Target volume per atom in crystals that contain cadmium

Task: find which of 13 crystals that contain cadmium has a volume per atom of 28.72 Å³, within 0.70 Å³. Volume per atom calculated one candidate at a time with PBEsol in VASP 6.6.1.

Mean atomic mass is available for every candidate:

| candidate | structure | mean atomic mass (u) |
|---|---|---|
| BeCdO2 | Pmn2_1 | 38.4 |
| CdSn3O4 | P3m1 | 66.6 |
| ZnCdSe4 | P2_1/c | 82.3 |
| ZrCdS3 | R-3c | 60.0 |
| In2CdSe4 | P-42m | 94.0 |
| Sr2CdPdO4 | P4/mmm | 57.3 |
| Ca2CdC3N6 | C2/m | 26.1 |
| Zn5CdS6 | R3m | 52.6 |
| Ba3CdO4 | Pm-3m | 73.5 |
| CdTiO3 | R32 | 41.7 |
| HgCdSe2 | R3m | 117.7 |
| CdPd2Pt | C2/m | 130.1 |
| Zn2CdHgS4 | Cm | 71.5 |

The choice of candidates relies on earlier results for crystals that contain cadmium, in which a higher mean atomic mass has mostly come with a larger volume per atom.

The first candidate, Zn5CdS6, gives 20.09 Å³. To bring the result up, In2CdSe4 is calculated next, with a higher mean atomic mass of 94.0 u. It gives 28.28 Å³. Accepted as the crystal looked for. Total: two runs.